**Screening crystals of space group C2/m by formation energy**

Which crystal, of 17 crystals of space group C2/m, reaches a formation energy of -0.4403 eV/atom, within 0.0900 eV/atom? Candidates are calculated singly with PBE in GPAW.

Known mean atomic mass of the candidates:

```
candidate     mean atomic mass (u)
TiNbAl6                         38
Na2CoSnO4                       36
LaTaSn2O6                       65
Mg3CdO4                         31
Ge8Se5S3                        67
Zn4Cu                           65
ZrSi3O8                         25
Sc2InN3                         41
HfPt2SnS8                       79
NiCu4                           63
Co2NiRuSi8                      42
Sr2LaTaAs4                      99
CoIr                           126
In2Au3Sn2                      151
AgAu3S2                        127
Li4Sc2TaNbS8                    41
MnPtS2                          79
```

The choice is guided by earlier results for crystals of space group C2/m: where the mean atomic mass is higher, the formation energy is mostly higher as well.

1. First: Ge8Se5S3. Result: -0.2159 eV/atom.
2. The result exceeds the target, so a crystal with a lower mean atomic mass follows. NiCu4, with 63 u, gives 0.0105 eV/atom.
3. NiCu4 goes against the rule of thumb: its result lies further from the target. The mean atomic mass alone does not decide. The search goes on. Since the value is too high, Co2NiRuSi8 is tried next for its lower mean atomic mass of 42 u. It gives -0.3893 eV/atom.

This is the crystal that was looked for, so the search ends.